We screened 12 crystals of space group Cc for a band gap of 1.2 eV, within 0.1 eV, by calculating one candidate at a time with PBEsol in Quantum ESPRESSO 7.5. Structural relaxation had been performed beforehand with PBE.

The previously known mean atomic mass of the candidates is tabulated below.

| candidate | mean atomic mass (u) |
|---|---|
| Au2PbS3 | 116.22 |
| GeSeS | 61.22 |
| SiGeO4 | 27.45 |
| SiGeN2O | 28.95 |
| Ti2N2O | 27.95 |
| Si5GeN8 | 23.22 |
| ScAl2N3 | 23.49 |
| Si5GeP8 | 32.92 |
| Ga2PbO4 | 58.66 |
| Au2SnS3 | 101.47 |
| ScIn2N3 | 52.77 |
| ZrHf3N2 | 109.12 |

Earlier results for crystals of space group Cc showed that those with a higher mean atomic mass mostly had a smaller band gap. This trend guided the choice of candidates.

The calculation for SiGeN2O, the first candidate, yielded 3.6 eV.

The value lay above the target, and the search moved to a higher mean atomic mass. The candidate ZrHf3N2, with a mean atomic mass of 109.12 u, gave 0.0 eV.

Since the value fell short of the target, the next candidate was chosen with a lower mean atomic mass. The calculation for GeSeS (61.22 u) yielded 1.7 eV.

The result exceeded the target, so a candidate with a higher mean atomic mass was calculated next. For Au2SnS3, with 101.47 u, the result was 1.2 eV.

This value fell within the tolerance, so the crystal was accepted and the search was concluded.